# Searching crystals that contain tin for a given effective electron mass

Among 12 crystals that contain tin, I looked for one with an effective electron mass of 0.715 mₑ, give or take 0.030 mₑ. Each candidate was calculated separately with PBE in CP2K.

From earlier calculations we already know the minimum direct gap of every candidate:

| candidate | minimum direct gap (eV) |
|---|---|
| BaZrSnPbO6 (P4mm) | 2.4 |
| SnSiO4 (P-6m2) | 2.7 |
| Hf2GeSnO8 (Cmm2) | 2.2 |
| Ba3Ti2SnO9 (Cm) | 2.6 |
| Si3Sn2C5 (R3m) | 2.4 |
| Al2SnO5 (Pnma) | 2.5 |
| CaSc2SnO6 (R3) | 3.5 |
| BaSr2Ti2SnO9 (P3m1) | 2.5 |
| Hf3SnO8 (I-42m) | 3.7 |
| Si2GeSnO8 (R3m) | 2.9 |
| Ge2SnTe2Se (P3m1) | 0.5 |
| BaSr2MgSn2O8 (P-3m1) | 2.1 |

Earlier results for crystals that contain tin show that a larger minimum direct gap mostly goes with a larger effective electron mass, so that's a useful guide for picking the next candidate.

1. Hf2GeSnO8 comes first, at 0.393 mₑ.
2. That's below the target. Next is SnSiO4, whose minimum direct gap is larger at 2.7 eV, and it gives 0.516 mₑ.
3. Going by a straight line through the last two results, the target sits at roughly 3.5 eV in minimum direct gap. Next is CaSc2SnO6 (3.5 eV), the closest match left, at 0.596 mₑ.
4. Since the result is below the target, I picked a crystal with a larger minimum direct gap, Hf3SnO8 with 3.7 eV, and got 0.695 mₑ.

It's within the tolerance, so this is the one. Total: four runs.